Which of these 11 crystals of space group R3 has an estimated Vickers hardness of 24.4 GPa, within 0.8 GPa? Each candidate is calculated in turn, with PET-OMat-S in UPET.

The table lists the volume per atom of each candidate. The values come from earlier calculations.

```
candidate   volume per atom (Å³)
AlGa5Sb3P3                 25.41
AlGa5Sb6                   30.08
Si3Sn3N8                   12.46
In7As6P                    29.18
AlGa5As6                   23.77
B6PN5                       6.89
Si6Ge7Sn                   22.87
Al5GaN6                    10.82
Ge3Sn3N8                   13.58
Ge7C5                      14.06
Si5SnC6                    11.36
```

Earlier results for crystals of space group R3 show a trend. Those with a larger volume per atom mostly have a lower estimated Vickers hardness. This guides the choice.

The search begins with Ge7C5, whose estimated Vickers hardness is 14.9 GPa.

The result is below the target. So the next pick is B6PN5, with a smaller volume per atom of 6.89 Å³. It gives 44.5 GPa.

Linear estimate from the last two results: a volume per atom of about 11.76 Å³. The nearest remaining candidate is Si5SnC6 (11.36 Å³). Result: 24.0 GPa.

The result is within the tolerance. The search ends with this crystal.